To find the biaxial strain in the (001) plane at which Ba2TiSnO6 (P4mm) attains a minimum direct gap of 2.519 eV, within 0.030 eV, we performed a series of PBE calculations with Quantum ESPRESSO 7.5. Since runs are possible only at -2, -1, 0, +1 and +2 %, the answer is restricted to these values.

We began at 0 %, where the calculation yields 2.660 eV. The value is above the target, but a single point cannot reveal which way to move, so a further calculation at +1 % was performed. It gives 2.529 eV. The result is thus within the tolerance, and the search concluded after two runs in total.